# Which pressure gives LaAs (rock salt) the mean nearest-neighbour distance we want?

For LaAs (rock salt), which pressure gives a mean nearest-neighbour distance of 3.0855 Å, within 0.0030 Å? I find out by running r2SCAN calculations in GPAW 26.7.0. Runs are available at 0, 1, 2 and 4 GPa and at no other setting.

Starting at 0 GPa, I obtain 3.1008 Å. The current result is too high. I use the fact that pressure usually brings the atoms closer together to choose the side, and run 2 GPa. The result is 3.0730 Å. By a straight line through the two most recent points, the target lies at about 1.1 GPa. At 1 GPa, the closest setting I can use, I get 3.0863 Å. This is close enough. The answer is 1 GPa, with 3.0863 Å.